### Matching a required formation energy across crystals of space group Cm

To determine which of 13 crystals of space group Cm has a formation energy of -0.96 eV/atom (tolerance 0.07 eV/atom), successive r2SCAN calculations were performed in VASP 6.6.1, one candidate at a time. The volume per atom of each candidate, as obtained in earlier calculations, appears in the table below.

\begin{tabular}{lr}
\hline
candidate & volume per atom (Å³) \\
\hline
Ga2InAsP2 & 22.766 \\
AlIn2BAs4 & 22.972 \\
Al2InSbP2 & 24.810 \\
GeSn3Pb3 & 36.070 \\
Hf2TiNbO8 & 13.088 \\
Si4GeSn2C3 & 16.401 \\
AlIn4AsP4 & 25.054 \\
Al6SbAs2P3 & 22.605 \\
AlGaIn2S5O & 19.283 \\
Zr2Ti2SeS7 & 22.189 \\
TiCu4GeS6 & 18.392 \\
TaVN2 & 11.819 \\
Al3GaP4 & 20.433 \\
\hline
\end{tabular}

Earlier data for crystals of space group Cm suggest that the volume per atom and the formation energy vary together: where the volume per atom is larger, the formation energy is mostly higher as well. The choice of candidates followed this pattern.

The initial candidate was GeSn3Pb3, whose formation energy came out at 0.13 eV/atom.

The result lies above the target. The next candidate, Al2InSbP2, has a smaller volume per atom (24.810 Å³) and gave -0.45 eV/atom.

A linear estimate based on the two latest results puts the target near a volume per atom of 14.909 Å³. The nearest remaining candidate is Si4GeSn2C3, with 16.401 Å³, which yielded 0.33 eV/atom.

The result for Si4GeSn2C3 moved away from the target, contrary to the rule of thumb, which indicates that the volume per atom is not the only factor. The search was nevertheless continued. To lower the value, a candidate with a smaller volume per atom was selected. TaVN2, with 11.819 Å³, gave -0.95 eV/atom.

As the value lies within the tolerance, this is the crystal sought, found after four runs.